## Selecting among films with (0001) faces by ionisation energy

Among 9 films with (0001) faces, we searched for one with an ionisation energy of 9.81 eV, within 0.20 eV, calculating the ionisation energy with HSE06@PBE in GPAW for one candidate at a time. The geometries were taken from an earlier relaxation with r2SCAN. For each candidate, the band gap had been obtained in earlier calculations. These values are shown below.

```
candidate      crystal structure              film  band gap (eV)
Lu2S3(0001)                 R-3c            12.0 Å           3.42
SiO2(0001)                P3_221             7.3 Å           5.63
LaOF(0001)                  R-3m             6.7 Å           5.80
Si3As3N(0001)             P6_3/m             5.7 Å           1.59
Si3N4(0001)               P6_3/m             5.9 Å           3.73
Ga2O3(0001)                 R-3c            11.2 Å           4.48
BeF2(0001)                P3_121             7.0 Å           9.45
La2O3(0001)                P-3m1             6.0 Å           5.37
SiSn(0001)                 P-6m2  13.9 Å, H-capped           0.82
```

For films with (0001) faces, earlier results indicated that the ionisation energy was mostly higher when the band gap was larger. The choice of candidates followed this trend.

First, 11.57 eV was obtained for BeF2(0001). Since the value exceeded the target, the next candidate was chosen with a smaller band gap. The calculation for SiO2(0001) (5.63 eV) yielded 9.80 eV. The search among crystals ended here, as this candidate matched the target within the tolerance.